## GaCuO2 (R-3m): adjusting pressure to reach a set mean nearest-neighbour distance

The mean nearest-neighbour distance of GaCuO2 (R-3m) should come to 1.866 Å, within 0.001 Å. The pressure that achieves this is sought with PET-OMat-S+D3(BJ) in UPET. Runs are possible only at 0, 2.5, 5, 7.5 and 10 GPa.

The first run, at 5 GPa, gives 1.879 Å. The value so far is too high. Since pressure usually brings the atoms closer together, the next setting is 7.5 GPa. It gives 1.872 Å. Drawing a straight line through the last two results puts the target at about 9.6 GPa. The run at 10 GPa, the nearest setting, gives 1.865 Å. Close enough to 1.866 Å. The search stops after three runs.